The question is at which biaxial strain in the (110) plane the volume per atom of ZrHf3N4 (I4/mmm) reaches 11.844 Å³, within 0.030 Å³. I answered it with PET-OMat-S calculations in UPET 0.3.1. I can only run the calculations at -1.2, 0, +1.2 and +2.4 %, so the answer has to come from one of those settings.

My first run was at +1.2 %, which gives 11.943 Å³. The current value is too high. I went to −1.2 % because stretching a crystal usually gives it more volume, and that run returned 11.599 Å³.

Linearly, the last two runs point to about +0.5 %. I used 0 %, the nearest available setting, which comes out at 11.769 Å³. So the search ends without a match. The neighbours 0 % and +1.2 % straddle 11.844 Å³, and neither is close enough. I would report 0 %, which gave 11.769 Å³, and note that a linear estimate places the target near +0.5 %.